# Screening of crystals of three elements for minimum direct gap

Which of 9 crystals of three elements has a minimum direct gap of 3.769 eV, within 0.100 eV? The minimum direct gap is calculated for one candidate at a time with MGGAC in VASP. The calculations use structures relaxed earlier with HSE06. The table lists the known mean atomic mass of every candidate.

```
candidate                  mean atomic mass (u)
ZnGeO3 (R-3)                              37.20
Li3NbO4 (I-43m)                           22.22
ZnGeSe3 (R-3)                             74.98
Nb2MoO8 (Cmm2)                            37.25
BaSnO3 (cubic perovskite)                 60.81
Ge2Bi2Te5 (Cm)                           133.47
LaCuO2 (R-3m)                             58.61
LaAlO3 (R-3c)                             42.78
GaCuS2 (I-42d)                            49.35
```

The choice is guided by earlier results for crystals of three elements, in which the minimum direct gap is mostly smaller where the mean atomic mass is higher. For ZnGeSe3, the first candidate, the minimum direct gap comes out as 1.102 eV. Too low, so the search turns to a lower mean atomic mass, choosing ZnGeO3 (37.20 u), which gives 3.735 eV. This meets the target of 3.769 eV within the tolerance, so the crystal is the one looked for.